## Picking one crystal from films that contain selenium by its work function

The question is which of 12 films that contain selenium reaches a work function of 4.52 eV, within 0.05 eV. Candidates are calculated one after another using PBE in Quantum ESPRESSO 7.5.

From earlier calculations, mean nearest-neighbour distance for each candidate is as follows.

\begin{tabular}{lrrr}
\hline
candidate & crystal structure & film & mean nearest-neighbour distance (Å) \\
\hline
Na2SeO(110) & P4/mmm & 8.2 Å & 2.47 \\
Sc3PSe2(110) & – & 12 Å, P at the surface & 2.64 \\
LaSe(001) & rock salt & 15.3 Å & 3.00 \\
GaSe(10-10) & NiAs type & 13.3 Å & 2.71 \\
Fe2TeSe(11-20) & P-6m2 & 6.0 Å & 2.35 \\
Ti3SeO5(100) & – & 14 Å, Se at the surface & 1.99 \\
Pd2TeSe(11-20) & P-6m2 & 4.1 Å & 2.55 \\
Ge3Se2O4(001) & – & 9 Å, Se at the surface & 1.97 \\
Cd5Se2S3(11-20) & R-3m & 5.9 Å & 2.72 \\
GaInSe2(110) & P4/mmm & 11.5 Å & 2.81 \\
Pb2SeS(11-20) & R-3m & 6.5 Å & 2.94 \\
Pb3TeSe2(010) & C2/m & 6.7 Å & 3.07 \\
\hline
\end{tabular}

For films that contain selenium, earlier calculations found a smaller work function mostly where the mean nearest-neighbour distance is larger. The next candidate is picked on that basis.

Pb3TeSe2(010) is calculated first and gives 4.45 eV.

That is below the target, so the next candidate should have a smaller mean nearest-neighbour distance: Pb2SeS(11-20), whose mean nearest-neighbour distance is 2.94 Å. It gives 4.33 eV.

Pb2SeS(11-20) breaks the rule of thumb: its result lies further from the target. The mean nearest-neighbour distance does not settle everything, and the search continues. To raise the result, the next crystal has a smaller mean nearest-neighbour distance: GaInSe2(110), at 2.81 Å. Its calculation gives 4.56 eV.

This is the crystal sought, and the search ends.